# Selecting a crystal by elastic constant C11 from among crystals that contain arsenic

The aim is to find, among 9 crystals that contain arsenic, one with an elastic constant C11 of 131.19 GPa within 6.00 GPa. Candidates are calculated one by one using MACE-MPA-0 in MACE.

The candidates and their mean nearest-neighbour distance, as found in earlier calculations, are as follows.

| candidate | mean nearest-neighbour distance (Å) |
|---|---|
| Al3AsPN (P3m1) | 2.155 |
| MnCoAs (P-62m) | 2.403 |
| Ga2AsP (R-3m) | 2.584 |
| Hg2AsBr (R-3m) | 2.913 |
| Ti2InFe4As (R-3m) | 2.440 |
| Al2GaB3As6 (P3m1) | 2.214 |
| Al5InAsN5 (P3m1) | 1.944 |
| GaIn3As4 (P3m1) | 2.611 |
| GaIn2Sb2As (P3m1) | 2.696 |

The search draws on a trend seen in earlier results for crystals that contain arsenic, where a larger mean nearest-neighbour distance mostly comes with a lower elastic constant C11. We begin with Al2GaB3As6, which gives 117.40 GPa. The last result is short of the target, so the search moves to Al3AsPN, which has a smaller mean nearest-neighbour distance (2.155 Å). It returns 127.46 GPa. As this falls within the tolerance, the search ends with this crystal after two runs.